The task is to find the biaxial strain in the (10-10) plane at which Cr2AlC (P6_3/mmc) has a mean nearest-neighbour distance of 2.1017 Å, to within 0.0020 Å. The calculations use PBEsol in Quantum ESPRESSO. Only the following settings are available for runs: -2, -1, 0, +1 and +2 %.

Starting at 0 %, we find 2.1162 Å.

At this stage the value is too high. Physics helps with the next step: stretching a crystal usually moves its atoms apart. We therefore choose −2 %, which gives 2.0901 Å.

From a straight line through the last two points we estimate −1.1 %. The closest setting available is −1 %, giving 2.1028 Å.

The value falls within the tolerance, so no further runs are needed. In all, the search took three runs.

The table below lists every run described above, in the order in which it was carried out.

```
strain (%)  mean nearest-neighbour distance (Å)
0                                        2.1162
−2                                       2.0901
−1                                       2.1028
```